Pressure required for a target lattice parameter a in Zn3AsP (Cmme)

The question is which pressure brings the lattice parameter a of Zn3AsP (Cmme) to 7.3463 Å, within 0.0300 Å. Calculations with PBEsol in GPAW 26.7.0 answer it. Runs are available only at 0, 4, 8 and 16 GPa.

At 0 GPa the result is 7.8655 Å.

Current result: too high. Because pressure usually shortens the lattice parameters, the search moves to 8 GPa. Result: 7.5843 Å.

By a linear estimate the target lies at about 14.8 GPa. The next run is at the nearest available setting, 16 GPa: 7.3274 Å.

This is within tolerance. The search ends.